## Value of biaxial strain in the (100) plane giving a required minimum direct gap for CdP2 (Pna2_1)

The minimum direct gap of CdP2 (Pna2_1) is to reach 2.48 eV, within 0.03 eV, by choice of the biaxial strain in the (100) plane. Runs use HSE12 in VASP. The structures used here were relaxed with HSE06 in advance. The available settings are limited to -1, 0, +1 and +2 %.

The first run, at 0 %, gives 2.71 eV. Too high. With one run the direction is unknown, so a second run is made at +1 %: 2.57 eV. A straight line through the last two runs reaches the target at about +1.6 %. The nearest available setting, +2 %, gives 2.41 eV. No setting meets the tolerance. The target of 2.48 eV lies between the results for the neighbouring settings +1 % and +2 %, but neither is close enough. The closer is +2 %, with 2.41 eV. A straight line between the two reaches the target at about +1.6 %.